A target effective hole mass among crystals of three elements

Here we have 11 crystals of three elements, and we want the one whose effective hole mass is 0.342 mₑ, give or take 0.080 mₑ. The effective hole mass of each candidate gets calculated with HISS in the unnamed code, one after the other. Before any of these calculations, the crystal structures had been relaxed with HSE06, which is another method. Earlier calculations have the minimum direct gap for all the candidates, listed below.

| candidate | minimum direct gap (eV) |
|---|---|
| SrB2C2 (I4/mcm) | 1.891 |
| Mg2V2O7 (C2/m) | 5.051 |
| In2GeTe (I-42d) | 0.656 |
| Ba3MoO6 (C2/m) | 4.399 |
| AgGaS2 (P3m1) | 2.488 |
| Sr2MgSb2 (Cmc2_1) | 1.882 |
| PbTiO3 (P4mm) | 4.475 |
| MgTiO3 (R3c) | 6.199 |
| SrCa4O5 (C2/m) | 6.341 |
| In4AsP3 (P3m1) | 1.407 |
| Ba2HfSe4 (I4/mmm) | 1.723 |

Because earlier results for crystals of three elements show a larger minimum direct gap mostly paired with a larger effective hole mass, the minimum direct gap guides which candidate to try.

Our first calculation is for In2GeTe, which comes to 0.093 mₑ.

Below the target. Next is Ba2HfSe4, whose minimum direct gap is larger at 1.723 eV, giving 0.703 mₑ.

A linear estimate from the last two results suggests a minimum direct gap of roughly 1.092 eV. The nearest remaining candidate is In4AsP3, with 1.407 eV, and it gives 0.207 mₑ.

Between 1.407 eV and 1.723 eV: that's the minimum direct gap the wanted crystal should have, judging by the results and the rule we followed. Unfortunately, none of the untried candidates has a minimum direct gap in that interval, so there's nothing left to pick. Of the three runs we made, the one that got nearest was for In4AsP3, at 0.207 mₑ.